### Screening of crystals of space group P3m1 for elastic constant C33

For 10 crystals of space group P3m1, the question is which one reaches an elastic constant C33 of 63.09 GPa within 5.00 GPa. One candidate after another is calculated with MACE-MPA-0, using MACE 0.3.16. For each candidate, the volume per atom is known from earlier calculations and is given here.

| candidate | volume per atom (Å³) |
|---|---|
| Mg2HgSeS2 | 25.759 |
| ZnCd2Se3 | 27.971 |
| HfCo2Cu | 13.915 |
| Ni2Pt2RuSi4 | 14.894 |
| LuBiO3 | 14.145 |
| TaCr4CN4 | 8.766 |
| LiGaS2 | 20.702 |
| HgSiPN | 17.824 |
| Mg6Te5Se | 33.217 |
| Al3Sb2As | 27.565 |

Guided by earlier results for crystals of space group P3m1, in which a larger volume per atom mostly came with a lower elastic constant C33, the search picks its candidates accordingly.

For the first candidate, LuBiO3, the elastic constant C33 comes out as 180.51 GPa. Too high a result leads to LiGaS2, a candidate with a larger volume per atom (20.702 Å³). The calculation gives 81.93 GPa. Because the last result is too high, Al3Sb2As is chosen next for its larger volume per atom, 27.565 Å³. It yields 105.36 GPa. The result for Al3Sb2As moved away from the target, against the rule of thumb, so the volume per atom is not all that determines the outcome. The search continues. A larger volume per atom is needed after this high result, and ZnCd2Se3, at 27.971 Å³, is calculated next, giving 79.35 GPa. The value is above the target. Moving to a larger volume per atom, the search turns to Mg6Te5Se (33.217 Å³), which gives 64.52 GPa. That crystal meets the target of 63.09 GPa, and the search stops here.